Among 11 crystals that contain tin, the one with a maximum zone-centre phonon frequency without LO shift of 876.5 cm⁻¹ is to be found, to within 20.0 cm⁻¹. The candidates are calculated one at a time in SevenNet 0.13.0 with SevenNet-l3i5.

The volume per atom of each candidate is known from earlier calculations and is listed in the following table.

```
candidate   structure  volume per atom (Å³)
CsInSn2O6      P4/mmm                 14.12
HfGe3Sn4         P3m1                 29.93
TaSn2BiO6       Fm-3m                 15.61
MnSnO3            R-3                 12.57
HfGe2SnO8         I-4                 10.69
MgSn2TeO6       Fm-3m                 12.82
Si3SnO8          Immm                  9.09
Ag3Pt3SnSb       Pmm2                 18.54
Ca2NbSnO6        Pmm2                 13.85
Al4CdSnO8       F-43m                 11.31
Cu5AuSn2         Pmm2                 15.44
```

In earlier results for crystals that contain tin, crystals with a larger volume per atom mostly showed a lower maximum zone-centre phonon frequency without LO shift. Candidates are therefore picked with this trend in mind.

The first candidate is Ag3Pt3SnSb, for which a maximum zone-centre phonon frequency without LO shift of 168.3 cm⁻¹ is obtained.

The result lies below the target. For this reason HfGe2SnO8 is taken next, as its volume per atom is smaller (10.69 Å³). A value of 756.4 cm⁻¹ is obtained.

The next candidate is chosen with a straight line through the last two results, which meets the target at a volume per atom of about 9.09 Å³. This is closest to Si3SnO8 (9.09 Å³), which gives 879.7 cm⁻¹.

With this crystal the target is reached, so no further candidates need to be calculated.